We want the biaxial strain in the (0001) plane that brings the mean nearest-neighbour distance of InBP2 (R3m) to 2.1328 Å, give or take 0.0010 Å. Calculations with PBE, run in GPAW, are used to find it. The set-up allows -2, -1, 0, +1 and +2 % only, so any answer has to come from one of these.

First run at 0 %: 2.1361 Å. Current result too high. Physically, stretching a crystal usually moves its atoms apart. That points towards −2 %, which returns 2.1248 Å.

On a straight line through the last two results, the target would lie at about −0.6 %. The nearest setting to hand is −1 %. It gives 2.1303 Å. Closing this one unmatched. −1 % is the closest result (2.1303 Å), but like its neighbour it sits outside the tolerance. Since 2.1328 Å lies between the results for −1 % and 0 %, a straight-line estimate puts it at about −0.6 %.